Calculations with r2SCAN+SOC in the unnamed code are used to find at which pressure the lattice parameter a of Co2Sn3Pb (Fmm2) comes to 5.4617 Å, within 0.0060 Å. Only the settings 0, 2, 4, 6 and 8 GPa can be used.

At 0 GPa, the first run gives 5.4987 Å.
The last result is too high, and pressure usually shortens the lattice parameters. The next setting is 2 GPa. It yields 5.4625 Å.
This value is within the tolerance of the target. The search took two runs in total.